### Ga2SbP (R3m): matching a target density by varying the biaxial strain in the (0001) plane

We searched for the biaxial strain in the (0001) plane that gave Ga2SbP (R3m) a density of 5.30 g/cm³, within 0.01 g/cm³. The calculations used LDA in CP2K. Runs were possible only at -3, -2, -1 and 0 %.

We started at 0 %. The result was 5.13 g/cm³.

So far the result was too low. It is known that stretching a crystal usually lowers its density. That pointed to −2 % as the next setting. The run gave 5.29 g/cm³.

The result was close enough to the target of 5.30 g/cm³. The search ended after two runs.